The aim is to find the share of Ga replaced by In at which Al5Ga3Sb4As4 (Cm) has a mean nearest-neighbour distance of 2.551 Å, to within 0.001 Å. Each run uses r2SCAN in the unnamed code. No setting other than 0, 33.3, 66.7 and 100 % is available for a run.

The first run, at 0 %, gives 2.525 Å.

A value too low at the extreme setting leaves settings on one side only. Of these, 66.7 % comes next. Its result is 2.541 Å.

The target has not yet been reached in this direction, so 100 %, further along, is tried next and gives 2.551 Å.

This meets the tolerance. The search is complete.

The table gives every run in order of execution.

```
share replaced (%)  mean nearest-neighbour distance (Å)
0                                                 2.525
66.7                                              2.541
100                                               2.551
```